## Matching a desired density within a set of crystals that contain boron

The task is to pick, from 12 crystals that contain boron, a crystal with a density of 2.6 g/cm³ within 0.3 g/cm³. We calculate the density with PBEsol in the unnamed plane-wave code, one candidate at a time.

The following table gives the known mean atomic mass for every candidate.

```
candidate   structure  mean atomic mass (u)
BN               Fmm2                    12
Si4B            Im-3m                    25
BC5             I-4m2                    12
TiB3       Cu3Au type                    20
BP           wurtzite                    21
ReB2         P6_3/mmc                    69
AlBO3            R-3c                    17
B13C2            R-3m                    11
B2O3           Cmc2_1                    14
YB12            Fm-3m                    17
LaRh3B2        P6/mmm                    78
AlWB             Cmcm                    74
```

Earlier results for crystals that contain boron show that those with a higher mean atomic mass mostly have a higher density. This guides the choice of the next candidate. Starting with TiB3, we obtain 4.2 g/cm³. The value lies above the target, so the next candidate should have a lower mean atomic mass. We choose B13C2 (11 u) and obtain 2.5 g/cm³. That settles the search: this crystal is the one that was looked for.